Calculations with r2SCAN in the unnamed plane-wave code are used to find a suitable shear strain between [110] and [001] for SrTiO3 (cubic perovskite). The target is a band gap of 2.203 eV. The tolerance is 0.005 eV. Only the settings 0, +1.12, +2.25 and +3.38 % are available for runs.

A first calculation is made at +1.12 %. It returns 2.233 eV. Since the value is too high, the setting has to change. Which way to change it is unknown after one run. The run at +3.38 % gives 2.171 eV. The last two results define a straight line. This line meets the target at about +2.2 %. The next run uses the nearest setting, +2.25 %, and gives 2.203 eV. The result matches the target of 2.203 eV within the tolerance. No further runs are needed.

The table that follows gives all runs in the sequence in which they were carried out.

| strain (%) | band gap (eV) |
|---|---|
| 1.12 | 2.233 |
| 3.38 | 2.171 |
| 2.25 | 2.203 |